At which pressure does the band gap of AlB7N8 (Fmm2) come to 4.245 eV, within 0.006 eV? We answer this with r2SCAN+D3(BJ) calculations in VASP. At present, runs can be done only at 0, 0.5, 1 and 2 GPa.

At 1 GPa, the first run gives 4.232 eV. The value is too low. With one run the direction is unknown, so we try 0.5 GPa, which gives 4.260 eV. The search ends without a match. Between the neighbouring settings 0.5 GPa and 1 GPa the result crosses 4.245 eV, but neither falls within tolerance. 1 GPa comes closest, with 4.232 eV, and a straight line between the two gives about 0.77 GPa.